Looking for a minimum direct gap of 1.64 eV within 0.06 eV among 11 films with (11-20) faces that contain selenium, calculating one candidate at a time with PBEsol in Quantum ESPRESSO 7.5. The table below gives the mean nearest-neighbour distance of each candidate, taken from earlier calculations.

| candidate | crystal structure | film | mean nearest-neighbour distance (Å) |
|---|---|---|---|
| Zn4CdSeS4(11-20) | R3m | 5.8 Å | 2.30 |
| Sc2SeSO(11-20) | P6_3mc | 3.6 Å | 2.23 |
| Zn2Cd3Se2S3(11-20) | R3m | 8.1 Å | 2.38 |
| GePb4Te4Se(11-20) | R3m | 8.8 Å | 2.90 |
| CdPbSeS(11-20) | R3m | 8.2 Å | 2.60 |
| Zn2SeS(11-20) | R3m | 3.9 Å | 2.28 |
| Zn3Hg2SeS4(11-20) | R3m | 4.0 Å | 2.30 |
| Pb2SeS(11-20) | R-3m | 4.2 Å | 2.72 |
| MgCd4Te2Se3(11-20) | R3m | 6.6 Å | 2.62 |
| MgHg2SeS2(11-20) | P3m1 | 4.2 Å | 2.39 |
| Hg5Se2S3(11-20) | R3m | 8.5 Å | 2.50 |

Among films with (11-20) faces that contain selenium, a larger mean nearest-neighbour distance mostly goes with a smaller minimum direct gap in earlier results. We use that to guide the choice. MgHg2SeS2(11-20) goes first and gives 2.28 eV. The last result is above the target, so the search moves to a larger mean nearest-neighbour distance. MgCd4Te2Se3(11-20), with 2.62 Å, gives 1.60 eV. This is the crystal we were looking for, found after two runs.